Biaxial strain in the (0001) plane required for a chosen density in Hf2V3N5 (R-3m)

Using VASP at the PBEsol level, we searched for the biaxial strain in the (0001) plane giving Hf2V3N5 (R-3m) a density of 9.85 g/cm³, within 0.01 g/cm³. Calculations can only be run at the following settings: -0.8, 0, +0.8 and +1.6 %.

The run at 0 % comes out at 10.01 g/cm³.

The value so far is too high. Since stretching a crystal usually lowers its density, the next run uses +1.6 %, which gives 9.85 g/cm³.

Close enough to 9.85 g/cm³, so the search is complete.